### A target band gap sought within crystals of 5 elements

This entry records the search for a crystal, among 10 crystals of 5 elements, with a band gap of 1.926 eV, within 0.080 eV. The band gap is calculated with PBE in CP2K, one candidate at a time. Relaxation of the crystal structures had been carried out beforehand with PBEsol. For all candidates, the mean atomic mass is available in advance, as shown below.

| candidate | mean atomic mass (u) |
|---|---|
| Ba2Ti2Fe2As4O (I4/mmm) | 72.52 |
| HfTiNb4Mn2P4 (Pm) | 69.31 |
| Rb3Ge3I6Br2Cl (Cm) | 95.40 |
| YAl3Ga3InN8 (Pm) | 37.87 |
| Ta4W4SiCN4 (C222) | 111.09 |
| MnAl5Co2NiPt (Pm) | 56.15 |
| MgCd4Hg3Se4S4 (P3m1) | 94.99 |
| ZrHfTiSiO8 (Imm2) | 39.47 |
| LaScAlInO6 (I-4) | 42.17 |
| ZrHfTi2Si4Ge4 (C2) | 64.03 |

Earlier results for crystals of 5 elements show that those with a higher mean atomic mass mostly have a smaller band gap. This trend guides the choice of the next candidate.

1. The first candidate is ZrHfTi2Si4Ge4, whose band gap comes out as 0.000 eV.
2. With the value too low, YAl3Ga3InN8 is chosen next for its lower mean atomic mass of 37.87 u. The calculation returns 1.970 eV.

With this result inside the tolerance, the crystal sought has been found after two runs.